The strain along [010] under uniaxial stress is sought at which Al8Sb4As3P (C2) has a minimum direct gap of 1.46 eV, with a tolerance of 0.01 eV. Calculations with r2SCAN in VASP 6.6.1 decide the question. The set of permitted settings is restricted to -1.5, -0.75, 0, +0.75 and +1.5 %.

A first calculation at +1.5 % returns 1.65 eV. An extreme setting was used first and gave a value above the target. The search is thus confined to the settings on the opposite side, of which 0 % is taken next. It yields 1.53 eV. Assuming a straight line through the last two results, the target lies near −0.88 %. The run is made at the closest available setting, −0.75 %, and gives 1.46 eV. The result lies within the tolerance, so the search ends here.